Here we search 9 crystals with the cubic perovskite structure for one with a shear modulus of 16.8 GPa, with a tolerance of 3.0 GPa. Each step is a PW91 calculation in SIESTA 5.4.2 for a single candidate. Before we start, it helps to look at the mean nearest-neighbour distance of each candidate, which is known from earlier calculations.

| candidate | mean nearest-neighbour distance (Å) |
|---|---|
| CaTiO3 | 2.100 |
| CsCaF3 | 2.472 |
| PbTiO3 | 2.146 |
| HfPbO3 | 2.250 |
| SrTiO3 | 2.129 |
| PbZrO3 | 2.265 |
| BaTiO3 | 2.176 |
| CsHgF3 | 2.515 |
| SnPbO3 | 2.249 |

Earlier results tell us something helpful about crystals with the cubic perovskite structure: those with a larger mean nearest-neighbour distance mostly have a lower shear modulus. We let this guide the search.

Starting with CsCaF3, we get a shear modulus of 28.1 GPa. To bring the value down toward the target, we try CsHgF3, with a larger mean nearest-neighbour distance of 2.515 Å. The result is 16.9 GPa. This is within the tolerance of the target, so this crystal is the one we were looking for.